I search for the biaxial strain in the (0001) plane that gives GaN (wurtzite) a minimum direct gap of 1.25 eV, within 0.02 eV. The runs use LDA in FLEUR. The structures come from an earlier relaxation with PBE, not with the method used here. I can run the calculations at 0, +1.2, +2.4 and +3.6 % and at no other settings.

At 0 %, the first run comes out at 1.71 eV. The first run was made at an extreme of the available settings, and the value obtained was too high. Only the settings on one side therefore remain, and +1.2 % is taken next. It gives 1.58 eV. From the last two runs, a linear estimate gives about +4.2 %. The nearest available setting is +3.6 %, and there I get 1.25 eV. That result is close enough to 1.25 eV, and the search ends after three runs.